### Setting the lattice parameter a of YTaO4 (P-4m2): a search over pressure

Calculations with MACE-MPA-0 in MACE 0.3.16 determine the pressure at which YTaO4 (P-4m2) has a lattice parameter a of 3.584 Å, to within 0.002 Å. Runs are available only at 0, 3, 6 and 9 GPa.

Starting at 0 GPa, the calculation gives 3.600 Å.

The last result was too high. Given that pressure usually shortens the lattice parameters, 3 GPa is chosen next. It yields 3.584 Å.

The target was 3.584 Å. This result is within tolerance, and the search stops here.